Here is a search problem. For Zn3AsP (Cmme), at which pressure does the volume per atom come to 16.05 Å³ within 0.10 Å³? The runs use PBEsol in GPAW 26.7.0. For this exercise, a calculation can be done at 0, 4, 8 and 16 GPa, but not in between or beyond these values.

Run one is at 0 GPa and yields 18.74 Å³. With the result too high, we use a piece of physics: pressure lowers the volume per atom. That puts the next setting at 4 GPa, and the calculation gives 17.86 Å³. From the last two results, a straight line suggests about 12.2 GPa. So we try 16 GPa, the nearest available setting. The result is 16.08 Å³. That is within the tolerance of the target, so no further runs are needed.